We have 9 crystals of space group P3m1 and want the one whose Fermi velocity is 5.2 ×10⁵ m/s, give or take 0.1 ×10⁵ m/s. Using PBEsol in the unnamed plane-wave code, we compute the Fermi velocity candidate by candidate. For reference, these are the volumes per atom of the candidates from earlier calculations.

<table>
<tr><th>candidate</th><th>volume per atom (Å³)</th></tr>
<tr><td>TiMoSi</td><td>15.5</td></tr>
<tr><td>NbAlMo</td><td>16.0</td></tr>
<tr><td>GaCuO2</td><td>11.9</td></tr>
<tr><td>AuPd2Sn</td><td>17.4</td></tr>
<tr><td>TiMoC</td><td>12.3</td></tr>
<tr><td>Cu2AgIr</td><td>13.5</td></tr>
<tr><td>TiMoGe</td><td>16.1</td></tr>
<tr><td>InAuPtSn</td><td>21.0</td></tr>
<tr><td>CoNiPd</td><td>12.0</td></tr>
</table>

We can use a trend from earlier results. For crystals of space group P3m1, the Fermi velocity is mostly higher where the volume per atom is larger.

The first candidate, CoNiPd, comes out at 3.1 ×10⁵ m/s. Below the target, so we choose TiMoSi, whose volume per atom of 15.5 Å³ is larger, and obtain 3.1 ×10⁵ m/s. That is too low, so next we take a crystal with a larger volume per atom: AuPd2Sn, whose volume per atom is 17.4 Å³. It gives 5.2 ×10⁵ m/s. This is the crystal we were looking for, found after three runs.